The question is which of 11 crystals that contain selenium has a band gap of 0.985 eV, within 0.090 eV. The band gap is calculated for one candidate at a time with HSE06@PBE in GPAW. Geometries were taken from a previous relaxation with PBE.

The known values of mean atomic mass for all candidates are given in the following table.

| candidate | structure | mean atomic mass (u) |
|---|---|---|
| GaHgTeSe | C2 | 119.2 |
| ZnCd3Te2Se2 | Cmm2 | 102.0 |
| Zn2Cd3TeSe4 | Cm | 91.1 |
| MgCd2Se3 | P3m1 | 81.0 |
| GaInTl2Se4 | I-42m | 113.6 |
| SnPb2Te2Se | Imm2 | 144.5 |
| MgZnH4Se2O10 | P-1 | 22.9 |
| Cd3Se2S | I-4m2 | 87.9 |
| ZnBeSe2 | I-42d | 58.1 |
| Zn8SeS7 | Pm | 51.7 |
| ZnSe | P6_422 | 72.2 |

Earlier results for crystals that contain selenium indicate that those with a higher mean atomic mass mostly have a smaller band gap, and the choice was guided by this.

1. For Zn8SeS7, taken as the first candidate, 2.865 eV is obtained.
2. The value is too high. A candidate with a higher mean atomic mass, ZnCd3Te2Se2 at 102.0 u, was calculated next and yields 1.162 eV.
3. A straight line through the last two results puts the target at a mean atomic mass of about 107.2 u. Of the remaining candidates, GaInTl2Se4 comes nearest (113.6 u), and it gives 1.157 eV.
4. As the result is above the target, GaHgTeSe was chosen next for its higher mean atomic mass (119.2 u). This gives 1.544 eV.
5. Contrary to the rule of thumb, GaHgTeSe moved the result away from the target. Mean atomic mass alone does not decide the outcome, and the search goes on. To bring the result down, SnPb2Te2Se was tried, having a higher mean atomic mass of 144.5 u. It gives 0.953 eV.

With the target of 0.985 eV matched within tolerance, the search ends at this crystal after five runs.